The target is a minimum direct gap of 0.273 eV, with a tolerance of 0.050 eV, among 10 single layers that contain sulfur. Each candidate is calculated in turn with PBEsol in VASP.

The table below lists the mean nearest-neighbour distance of each candidate, taken from earlier calculations.

| candidate | mean nearest-neighbour distance (Å) |
|---|---|
| AlPS4 | 2.10 |
| Sn3SO6 | 1.86 |
| CdSnP2S6 | 2.19 |
| Zr4TeSe4S3 | 2.61 |
| Bi3SbTe4SeS | 2.94 |
| CdSnSb2S6 | 2.45 |
| CdSnAs2S6 | 2.30 |
| TaHgSeS2 | 2.33 |
| Al6Se5S | 2.40 |
| BiPS3 | 2.35 |

Earlier results for single layers that contain sulfur show that those with a larger mean nearest-neighbour distance mostly have a smaller minimum direct gap. This guides the choice of candidates. The first candidate is BiPS3, and its minimum direct gap comes out as 0.932 eV. Too high. The search turns to Zr4TeSe4S3, whose mean nearest-neighbour distance of 2.61 Å is larger, and finds 0.274 eV. For Zr4TeSe4S3, the result of 0.274 eV meets the target. In total, two runs were needed.